Here the question is which of 11 crystals that contain carbon gives a Young's modulus of 365.81 GPa. A deviation of 10.00 GPa is allowed. The Young's modulus is calculated candidate by candidate, using PET-OMat-S in UPET.

Each candidate's formation energy comes from an earlier calculation. The table gathers these values.

```
candidate   structure  formation energy (eV/atom)
Hf5Ti3C4         P3m1                     −0.6210
Ta3Nb3P5C         R32                     −0.4133
Nb5C2N3          C2/m                     −0.7983
ZrTaC2          P-3m1                     −0.7914
SiGe3Pb4C8      I-4m2                      0.9466
Nb6CN2          P-31m                     −0.7420
Ge2SnPb3C2       P3m1                      0.9117
Nb3CN2           Immm                     −0.8315
Nb2Cr2CN         P4mm                     −0.4944
Si7GeC6          Imm2                     −0.0653
Si5GeC4          Imm2                      0.0055
```

Among crystals that contain carbon, a higher formation energy mostly goes with a lower Young's modulus. Earlier results show this. We use it to pick the next candidate.

First comes Si5GeC4. Its result is 301.41 GPa. This lies below the target. A lower formation energy should help. Ta3Nb3P5C is taken next, with a formation energy of −0.4133 eV/atom. The result is 52.63 GPa. Against the rule of thumb, Ta3Nb3P5C moved the result away from the target. The formation energy is not the only factor. The search continues. Since the result falls short of the target, the next candidate is chosen with a lower formation energy. This is Nb3CN2, with a formation energy of −0.8315 eV/atom, and its calculation yields 368.28 GPa. This crystal meets the target of 365.81 GPa. The search is complete.